Sought is the share of Si replaced by Ge at which Si (diamond) has a bulk modulus of 95 GPa (within 1 GPa). Calculations with Tersoff in LAMMPS 22 Jul 2025 are used for this. Runs can be performed at the following settings only: 0, 12.5, 50, 87.5 and 100 %.

The search is started at 50 %, where 86 GPa results.

The result is too low, and the direction cannot be told from a single run. At 87.5 %, 78 GPa is then found.

The last two runs are joined by a straight line, which meets the target at about 8 %. The nearest setting, 12.5 %, gives 95 GPa.

The result lies close enough to the target, and no further runs are needed. In total, three runs were made.

For reference, all runs are collected below in the order in which they were made.

| share replaced (%) | bulk modulus (GPa) |
|---|---|
| 50 | 86 |
| 87.5 | 78 |
| 12.5 | 95 |